Goal: a band gap of 1.442 eV, within 0.050 eV, among 9 crystals that contain tellurium. Candidates are calculated singly with PBEsol+D3 in SIESTA.

Previous calculations supply the formation energy for all candidates. They are collected in the following table.

| candidate | formation energy (eV/atom) |
|---|---|
| Cd5TeSe2S2 (I-4m2) | -0.52 |
| AsPTe3 (P2/m) | 0.06 |
| Hg4TeSe3 (P-43m) | -0.15 |
| Hg4Te3S (Pmm2) | -0.13 |
| Zn3Te2S (I-4m2) | -0.40 |
| Cd5Te4Se (I-4) | -0.31 |
| Cd2TeSe (Pmn2_1) | -0.38 |
| Cd3Te2S (I-4m2) | -0.37 |
| Mg4TeS3 (P3m1) | -1.33 |

Earlier results hold a useful trend for crystals that contain tellurium. Their band gaps mostly fall as their formation energies rise, so a higher formation energy points to a smaller band gap, and this guides the choice.

1. The calculation for Cd2TeSe, the first candidate, gives 0.520 eV.
2. The value falls short of the target. A crystal with a lower formation energy is next, Mg4TeS3 with -1.33 eV/atom, and it gives 1.409 eV.

The match is within the tolerance, so the search over crystals is complete.